Using HSE06@PBE in GPAW 26.7.0, we search for the biaxial strain in the (001) plane that gives AlIn5P6 (Pm) a band gap of 1.343 eV, within 0.020 eV. The crystal structures had been relaxed with PBE before these calculations. At settings other than -2, -1, 0, +1 and +2 %, no runs could be done.

A first run at 0 % results in 1.443 eV. Too high so far, and with only one run the direction is not known. A second run at −2 % gives 1.512 eV. The last two runs give a linear estimate of about +2.9 %. The nearest setting to this is +2 %, where the result is 1.191 eV. With the target between the values at 0 % and +2 %, the next setting is +1 %, which gives 1.351 eV. This result, 1.351 eV at +1 %, lies close enough to 1.343 eV, and the search stops here.

The following table gives every run from this section in the order of calculation.

```
strain (%)  band gap (eV)
0                   1.443
−2                  1.512
2                   1.191
1                   1.351
```